Worked example: choosing from crystals that contain rhodium by density of states near the Fermi level

Here we search 14 crystals that contain rhodium for a density of states near the Fermi level of 0.51 states/eV per atom, allowing 0.03 states/eV per atom either way. Every calculation is a PBEsol run in the unnamed code, made for one candidate before moving on. We start from the following table, which gives the known mean atomic mass of each candidate.

```json
[
  {"candidate": "AlRh (CsCl type)", "mean atomic mass (u)": 64.9},
  {"candidate": "TiAlNiRh (P4mm)", "mean atomic mass (u)": 59.1},
  {"candidate": "Zr3Al3Cu2Rh (P-62m)", "mean atomic mass (u)": 65.0},
  {"candidate": "Al3Rh (P6_3/mmc)", "mean atomic mass (u)": 46.0},
  {"candidate": "LaRh3B2 (P6/mmm)", "mean atomic mass (u)": 78.2},
  {"candidate": "ScRhGe (P-62m)", "mean atomic mass (u)": 73.5},
  {"candidate": "RhRu5 (R32)", "mean atomic mass (u)": 101.4},
  {"candidate": "RhIr3 (P-6m2)", "mean atomic mass (u)": 169.9},
  {"candidate": "RhRu2 (CdI2 type)", "mean atomic mass (u)": 101.7},
  {"candidate": "BaRh2As2 (I4/mmm)", "mean atomic mass (u)": 98.6},
  {"candidate": "LaRhSi3 (I4mm)", "mean atomic mass (u)": 65.2},
  {"candidate": "Ag3Rh3Sb2 (P4mm)", "mean atomic mass (u)": 109.5},
  {"candidate": "TiAlRhIr (P4mm)", "mean atomic mass (u)": 92.5},
  {"candidate": "Rh5Mo (P-62m)", "mean atomic mass (u)": 101.8}
]
```

We are guided by earlier results for crystals that contain rhodium: within this group, a higher mean atomic mass mostly goes with a higher density of states near the Fermi level. We begin with RhIr3, and its density of states near the Fermi level is found to be 1.29 states/eV per atom. Too high, so a lower mean atomic mass is wanted. We take BaRh2As2 (98.6 u), which yields 0.64 states/eV per atom. Drawing a straight line through the two most recent results, we expect the target near a mean atomic mass of 84.3 u. The closest remaining candidate is LaRh3B2, at 78.2 u, which yields 0.51 states/eV per atom. So this is the crystal we were seeking, and no further candidates need be examined.